This search looks for the pressure at which the density of ZnPbTeS (P4/mmm) comes to 7.126 g/cm³, within 0.010 g/cm³. Each run uses PET-MAD-S 1.6 in UPET 0.3.1. Only the values 0, 0.5, 1 and 1.5 GPa can be sampled in the calculations.

We start at 1 GPa. The result is 7.059 g/cm³.

The last value was too low. It is known that pressure raises the density. This points to 1.5 GPa as the next setting. The run gave 7.122 g/cm³.

This result lies close enough to the target of 7.126 g/cm³. The search stops after two runs.